We want to find the pressure at which Al2B2SbN3 (Amm2) has a lattice parameter b of 7.4814 Å, within 0.0090 Å. To find it, we use calculations with PBEsol, carried out in VASP. Calculations are available only at the following settings: 0, 2, 4, 6 and 8 GPa.

At 4 GPa, the first calculation gives 7.5446 Å. The value so far is too high. Since pressure usually shortens the lattice parameters, the next setting should lie on the side this indicates, so we try 8 GPa. It gives 7.4834 Å. That is close enough to 7.4814 Å, and the search stops after two runs.